Biaxial strain in the (0001) plane needed for the target strain normal to the plane of ScGa2InO6 (R3)

This report tracks a search for the biaxial strain in the (0001) plane that brings the strain normal to the plane of ScGa2InO6 (R3) to 0.66 % within 0.10 %, using MACE-MPA-0 in MACE. At present, runs can be done only at -1.5, -0.75, +0.75 and +1.5 %.

Starting at -1.5 % gives 1.22 %. It is known that a crystal that is stretched in a plane usually gets thinner across it. With the value too high, the next setting is -0.75 %, and it gives 0.60 %. This is within tolerance of the target, so the search ends. Exactly 0.66 % would follow at about -0.823 %, interpolating between the runs.